Finding a crystal with the wanted density of states near the Fermi level among crystals of two elements

Using rSCAN in Quantum ESPRESSO, I went through 10 crystals of two elements one at a time to find one with a density of states near the Fermi level of 0.14 states/eV per atom, allowing 0.03 states/eV per atom. The geometries came from an earlier relaxation with LDA. I already had the mean atomic mass for all candidates:

| candidate | structure | mean atomic mass (u) |
|---|---|---|
| TiAl3 | I4/mmm | 32.20 |
| WC | P6_3mc | 97.93 |
| NbN | WC type | 53.46 |
| Ru9Re | P-6m2 | 109.58 |
| TaAl3 | I4/mmm | 65.47 |
| NbN | rock salt | 53.46 |
| NbN | NiAs type | 53.46 |
| Pt9Re | P-6m2 | 194.19 |
| NbN | zinc blende | 53.46 |
| NbAl3 | I4/mmm | 43.46 |

I relied on a trend seen in earlier results for crystals of two elements: a higher mean atomic mass mostly came with a higher density of states near the Fermi level.

I started with WC, which gave 0.41 states/eV per atom. The result was above the target, so the next candidate needed a lower mean atomic mass. I chose TaAl3 (65.47 u), which gave 0.13 states/eV per atom. TaAl3 met the target with 0.13 states/eV per atom, after two runs.